This entry determines, by PET-OMat-S calculations in UPET, the share of Sn replaced by C at which Si5Sn3 (P-43m) attains a volume per atom of 15.787 Å³ within 0.700 Å³. The available settings are limited to 0, 33.3, 66.7 and 100 %. No other settings can be run.

A first calculation at 100 % yields 12.704 Å³.

I began at an extreme setting, and the value came out too low. That leaves the settings on a single side, and of these I take 66.7 % next. The result is 16.036 Å³. This result lies close enough to 15.787 Å³, and the search ends after two runs.